We are looking among 14 crystals of four elements for one with a maximum atomic spin moment of 3.359 μB, give or take 0.100 μB. Candidates are calculated one by one with r2SCAN in Quantum ESPRESSO. All structures used here come from an earlier relaxation with PBEsol.

Earlier calculations give the following density of states near the Fermi level for each candidate.

| candidate | structure | DOS within 0.2 eV of the Fermi level (states/eV per atom) |
|---|---|---|
| Ba2CaOsO6 | Fm-3m | 0.4 |
| MnFeCoNi | P4mm | 0.7 |
| NbCoNiIr | Pmmm | 0.3 |
| Mn2Fe2CoNi3 | P4mm | 0.6 |
| CsTiICl2 | P4/mmm | 0.3 |
| TiVCN | P3m1 | 0.4 |
| MnCoNiPd | Pmm2 | 0.5 |
| MnCoPdPt | Pmmm | 0.6 |
| NbCoNiRu | Pmmm | 0.6 |
| FeWMoB2 | Cmmm | 0.4 |
| MnFeNiPd | P4mm | 0.6 |
| LaMnPO | P4/nmm | 0.4 |
| MnFe5Co2Ni2 | P4/mmm | 0.8 |
| FeCoNiPt | Pmmm | 0.6 |

For crystals of four elements, earlier results point to a trend: the density of states near the Fermi level and the maximum atomic spin moment mostly rise together. So a higher density of states near the Fermi level suggests a larger maximum atomic spin moment, and we pick accordingly.

Starting with TiVCN, we get a maximum atomic spin moment of 0.667 μB.

That is too low, so we move to a crystal with a higher density of states near the Fermi level: MnFeCoNi, at 0.7 states/eV per atom. It gives 3.324 μB.

This crystal fits the requirement, which wraps up the search after two runs.